Out of 8 crystals of space group I-42m, I wanted one whose effective electron mass came to 0.726 mₑ within 0.020 mₑ. I ran HSE06 calculations in VASP, one candidate after another. I started from the band gap values that earlier calculations had produced for the candidates:

```
candidate   band gap (eV)
GaCd2AgS4           2.117
Cu2AgPSe4           1.445
Zn2GaAgSe4          1.804
Mg2ZnCdSe4          2.658
GaCd2CuS4           1.923
SrCaTi2O6           3.657
GaCd2AuS4           1.445
Li3BiO4             3.122
```

For crystals of space group I-42m, a larger band gap had mostly gone with a larger effective electron mass in earlier results. I chose candidates with that in mind.

1. The search began with Zn2GaAgSe4, for which I got 0.124 mₑ.
2. That was too low, so I took a crystal with a larger band gap next: SrCaTi2O6, with a band gap of 3.657 eV. It gave 0.739 mₑ.

That was within the tolerance of the target, so this crystal was the one I was looking for.